At which biaxial strain in the (010) plane does the density of PtMo (Pmma) reach 16.004 g/cm³, within 0.020 g/cm³? MEAM calculations in LAMMPS 22 Jul 2025 answer this. You can run the calculation at 0, +0.75, +1.5 and +2.25 %, but at no other setting.

The first run, at 0 %, gives 16.320 g/cm³. The value so far is too high. Since stretching a crystal usually lowers its density, the next setting is +0.75 %, which gives 16.147 g/cm³. From a straight line through the last two points, the target lies at about +1.37 %. At +1.5 %, the nearest available setting, the run gives 15.994 g/cm³. The result is close enough to 16.004 g/cm³, and the search ends here.